Searching crystals that contain sulfur for a target volume per atom

Which of 9 crystals that contain sulfur has a volume per atom of 27.9 Å³, within 0.6 Å³? We calculate the volume per atom one candidate at a time with PBEsol in the unnamed plane-wave code. Below, every candidate appears with its known mean atomic mass.

| candidate | structure | mean atomic mass (u) |
|---|---|---|
| Zr4SO7 | Pmm2 | 42 |
| HfSnS4 | I-4 | 71 |
| BaNa2SiS4 | I-42m | 42 |
| NaLiCu2S2 | Immm | 37 |
| Zr2SO3 | Pmn2_1 | 44 |
| Sn2Se3S | Fmm2 | 84 |
| PbSO4 | Pmn2_1 | 51 |
| La4BiSbS4 | P4/mmm | 101 |
| ScAsS2 | C2/c | 46 |

Guiding the search is a trend seen earlier in crystals that contain sulfur, whose members with a higher mean atomic mass mostly show a larger volume per atom.

1. First up is ScAsS2: 21.2 Å³.
2. Too low. Moving to a higher mean atomic mass, we try HfSnS4 (71 u) and get 27.8 Å³.

HfSnS4 meets the target with 27.8 Å³, after two runs.